## Finding the strain along [001] under uniaxial stress at which Si2GeN4 (P2_1/m) has a desired minimum direct gap

This study addressed the strain along [001] under uniaxial stress required for a minimum direct gap of 3.76 eV in Si2GeN4 (P2_1/m), within 0.01 eV. The minimum direct gap was calculated with PBE using CP2K 2026.2. Only the settings -0.5, 0, +0.5 and +1 % were available for the calculations.

At +0.5 %, the initial run resulted in 3.82 eV. The first value was too high. To find the direction of change, a run at −0.5 % was added, yielding 3.91 eV. Drawing a straight line through the last two points gave an estimate of about +1.17 %. The nearest available setting was +1 %, which gave 3.76 eV. The target of 3.76 eV was thus met within the tolerance, and no further runs were made.